# A search of crystals of space group C2/m for a specified mean nearest-neighbour distance

Which of 9 crystals of space group C2/m has a mean nearest-neighbour distance of 2.508 Å, within 0.030 Å? We calculated the mean nearest-neighbour distance with PBE in VASP, one candidate at a time. The mean atomic mass of each candidate is already known and is listed below.

| candidate | mean atomic mass (u) |
|---|---|
| Na2IrO3 | 48 |
| NiPdTe4 | 113 |
| Ti5Nb2N7 | 37 |
| Na2TaNbN4 | 47 |
| NbW6 | 171 |
| AlGa2Cu3O6 | 38 |
| CuInS2 | 61 |
| YAl3N4 | 28 |
| Li2NbMn3O8 | 29 |

Among crystals of space group C2/m, a higher mean atomic mass has mostly been found together with a larger mean nearest-neighbour distance in earlier results, and the selection of candidates was guided accordingly.

The first candidate, NiPdTe4, gives a mean nearest-neighbour distance of 2.628 Å.

With the value above the target, the search moved to Na2IrO3, a crystal with a lower mean atomic mass (48 u), which gives 2.142 Å.

Since the result is too low, CuInS2, whose mean atomic mass is higher at 61 u, was calculated next, giving 2.517 Å.

The result lies within the tolerance, and this crystal is therefore the one sought.